## The effective hole mass of crystals that contain zinc and the search for a specified value

Which of 10 crystals that contain zinc has an effective hole mass of 0.75 mₑ, to within 0.02 mₑ? To answer this, candidates are calculated one after another with TASK in GPAW 26.7.0. All structures were first relaxed using r2SCAN, and the present calculations were performed on these relaxed structures.

The minimum direct gap of each candidate is known from earlier calculations and is listed below.

| candidate | structure | minimum direct gap (eV) |
|---|---|---|
| HfZnN2 | R-3m | 3.48 |
| Ca2ZnAs2 | I4/mmm | 2.10 |
| ZnCdSeS | P3m1 | 2.29 |
| Zn2GeSnO6 | R3 | 2.89 |
| ZnP2 | P2_1/c | 1.34 |
| ZnPbSe2 | Pmn2_1 | 2.71 |
| Zn4TeSe2S | Cm | 2.48 |
| Ca2ZnP2 | I4/mmm | 2.17 |
| Zn2TeSe | P3m1 | 1.84 |
| Zn2CdTeSe2 | P3m1 | 1.13 |

Among crystals that contain zinc, a larger minimum direct gap has in earlier results mostly gone with a larger effective hole mass, and the selection is guided accordingly.

1. The search begins with Ca2ZnP2, which gives 0.46 mₑ.
2. As the result falls short of the target, the next candidate should have a larger minimum direct gap. Zn4TeSe2S, at 2.48 eV, is chosen and yields 0.36 mₑ.
3. Contrary to expectation, the result for Zn4TeSe2S moves away from the target. Since the minimum direct gap does not account for everything, the search is continued. As the result falls short of the target, the next candidate should have a larger minimum direct gap. Zn2GeSnO6, at 2.89 eV, is chosen and yields 2.81 mₑ.
4. According to a linear estimate based on the last two results, the target corresponds to a minimum direct gap of about 2.55 eV. ZnPbSe2, at 2.71 eV, is the closest candidate remaining and gives 0.76 mₑ.

Accordingly, this is the crystal sought, and the search is concluded.